### Finding the strain along [110] under uniaxial stress that gives BaBrF (P4/nmm) a chosen minimum direct gap

For BaBrF (P4/nmm) I look for the strain along [110] under uniaxial stress at which the minimum direct gap comes to 5.99 eV, within 0.01 eV, using HSE06 calculations in VASP 6.6.1. The geometries used here come from an earlier relaxation with PBEsol, which is a different method. My calculations are limited to the following settings: -2.4, -1.2, 0, +1.2 and +2.4 %.

The first run, at 0 %, gives 6.04 eV. The value is too high. With only one run I cannot yet tell in which direction to move, so I make a second run at −2.4 %, which gives 5.95 eV. A linear estimate based on the last two runs points to about −1.3 %. At −1.2 %, the nearest available setting, the result is 5.99 eV. That meets the target 5.99 eV within the tolerance, and I stop.

The table below lists all the runs I have just described, in the order in which I made them.

| strain (%) | minimum direct gap (eV) |
|---|---|
| 0 | 6.04 |
| −2.4 | 5.95 |
| −1.2 | 5.99 |